The question taken up next concerns SiO2 (C222_1): which strain along [010] under uniaxial stress gives it a minimum optical phonon frequency of 56 cm⁻¹, to within 1 cm⁻¹? It is settled by calculations with PBEsol in VASP 6.6.1. Calculations are available at 0, +1.5, +3 and +4.5 % and at no other settings.

Starting at +3 % gives a value of 52 cm⁻¹. Because one result cannot indicate the direction, and this one lies below the target, a second point at 0 % is calculated. It comes out at 43 cm⁻¹. According to a straight line through the two most recent results, the target lies at about +4.3 %. Since the nearest setting available is +4.5 %, the next run is made there and gives 56 cm⁻¹. With this result inside the tolerance, the search stops here, having taken three runs.

The complete sequence of runs, as carried out, is summarised in the following table.

\begin{tabular}{lr}
\hline
strain (\%) & min. optical phonon at Γ (cm⁻¹) \\
\hline
3 & 52 \\
0 & 43 \\
4.5 & 56 \\
\hline
\end{tabular}